Which of 13 crystals of three elements has a minimum direct gap of 2.984 eV, within 0.200 eV? The minimum direct gap is calculated with mBJ in VASP, one candidate at a time. All structures come from an earlier relaxation with PBEsol.

Each candidate's mean atomic mass is already available. The table shows it:

```
candidate,structure,mean atomic mass (u)
Al2GaN3,Immm,28
Sn2As2O7,P2_1/c,45
ScGa3O6,R3,35
Sr4Te3Se,Pm-3m,102
Cd2HgTe3,P3m1,135
Rb2PtC2,P-3m1,78
CdHgS2,P-4m2,94
GeSnO4,Cmmm,43
LiInO2,I4_1/amd,38
BiSbSe3,Cc,114
ScAl2N3,Immm,23
Mg3ZnO4,Pmm2,25
HfSiO4,C2/m,45
```

Among crystals of three elements, those with a higher mean atomic mass mostly have a smaller minimum direct gap. We use this trend to choose the next candidate.

The first candidate is Sr4Te3Se. Its minimum direct gap comes out at 2.439 eV. The value falls short. A lower mean atomic mass should help, so CdHgS2 (94 u) is next. It gives 1.558 eV. With CdHgS2, the value went the wrong way. The mean atomic mass alone does not decide the outcome. We go on. Since the result is too low, the next choice is Rb2PtC2, with a lower mean atomic mass of 78 u. The calculation gives 1.588 eV. Since the result is too low, the next choice is Sn2As2O7, with a lower mean atomic mass of 45 u. The calculation gives 3.071 eV. This crystal meets the target. No further candidates are needed.